For CsBr (CsCl type), the aim is a Young's modulus of 36.4 GPa within 2.0 GPa, reached by varying the pressure. The runs use PBEsol in VASP. Calculations are available only at the settings 0, 2, 4 and 8 GPa.

Starting at 0 GPa, the calculation returns 23.8 GPa. The value from the first run, made at the end of the available range, is too low. The search accordingly moves to the settings that remain on one side, beginning with 2 GPa, which gives 35.8 GPa. This value lies within the tolerance of the target, so the search stops here.